Which of the films with (11-20) faces that contain oxygen has the wanted electron affinity

Using VASP 6.6.1 with PBE, the electron affinity is calculated for one of 8 films with (11-20) faces that contain oxygen after another, until one comes within 0.20 eV of 3.68 eV. All calculations start from structures that had already been relaxed with PBEsol.

For each candidate, the band gap is known from earlier calculations:

```
candidate        crystal structure    film  band gap (eV)
BaTaSbO6(11-20)               P312   8.1 Å           2.43
WO3(11-20)                  P6/mmm  12.3 Å           0.21
SrMoSnO6(11-20)               P312  10.7 Å           1.59
MgTiO3(11-20)                  R-3  10.1 Å           2.95
MgZn2O3(11-20)                P3m1   9.7 Å           1.64
LaYO3(11-20)                  P3m1   3.8 Å           2.87
MgZn3O4(11-20)                 R3m   4.8 Å           1.81
LaCuO2(11-20)                 R-3m   5.7 Å           1.74
```

As a guide, earlier results show that films with (11-20) faces that contain oxygen with a larger band gap mostly have a smaller electron affinity.

Starting with MgZn2O3(11-20), the calculation gives 3.96 eV. Too high. Moving to a larger band gap, the next choice is MgZn3O4(11-20) (1.81 eV), which yields 3.81 eV. That is close enough to 3.68 eV, which makes this the crystal the search was after.